**The pressure at which ScInO3 (C2/m) reaches a target lattice parameter c**

The question here is which pressure sets the lattice parameter c of ScInO3 (C2/m) to 6.7511 Å, within 0.0060 Å, and we answer it with PBEsol calculations in SIESTA 5.4.2. Only the settings 0, 2.5, 5 and 10 GPa are open to calculation.

We start at 10 GPa and obtain 6.6959 Å. The value so far is too low. Since pressure usually shortens the lattice parameters, the next run moves to 2.5 GPa, which gives 6.7848 Å. A straight line through the two latest results crosses the target near 5.3 GPa. We therefore calculate at 5 GPa, the nearest setting, and get 6.7529 Å. The result meets the target within the tolerance, and the search stops after three runs.